It was to be determined at which biaxial strain in the (001) plane the volume per atom of Ti4Cu3Ag (Amm2) comes to 14.37 Å³ within 0.02 Å³. Calculations were performed with VASP at the PBEsol level. Calculations can be performed only at the following settings: -1, 0, +1 and +2 %.

Initially, 0 % was used, and 14.48 Å³ was obtained.

So far the result is too high. It is known that stretching a crystal usually gives it more volume. Accordingly, -1 % is chosen as the next setting, and 14.37 Å³ is obtained. The target of 14.37 Å³ is thus met within the tolerance, and the search is ended after two runs.